### Searching crystals of space group R-3m for a target shear modulus

To find which of 9 crystals of space group R-3m reaches a shear modulus of 161.1 GPa within 6.0 GPa, the candidates are calculated one after another with MACE at the MACE-MPA-0+D3(BJ) level. The table below lists the mean nearest-neighbour distance of each candidate, taken from earlier calculations.

| candidate | mean nearest-neighbour distance (Å) |
|---|---|
| CaHgO2 | 2.09 |
| InS | 2.53 |
| La2GeCl2 | 2.96 |
| MgHgO2 | 2.03 |
| KBiS2 | 2.92 |
| LiCoO2 | 1.99 |
| HfSi5N8 | 1.84 |
| Zn2Al3GaO8 | 1.94 |
| Y2Sc2AlN5 | 2.25 |

For crystals of space group R-3m, earlier results show that the mean nearest-neighbour distance and the shear modulus mostly move in opposite directions, with a larger mean nearest-neighbour distance usually coinciding with a lower shear modulus, and the search made use of this. The search starts with HfSi5N8, for which the calculation gives 216.5 GPa. Because the last value is too high, CaHgO2 is chosen next for its larger mean nearest-neighbour distance of 2.09 Å, yielding 14.3 GPa. Drawing a straight line through the two most recent results places the target at a mean nearest-neighbour distance of roughly 1.91 Å, which leads to Zn2Al3GaO8 (1.94 Å) and a result of 92.9 GPa. Taken together, the results obtained so far and the rule that guided the search place the desired crystal at a mean nearest-neighbour distance between 1.84 Å and 1.94 Å, yet none of the untried candidates falls within that window. The closest value came from HfSi5N8, at 216.5 GPa.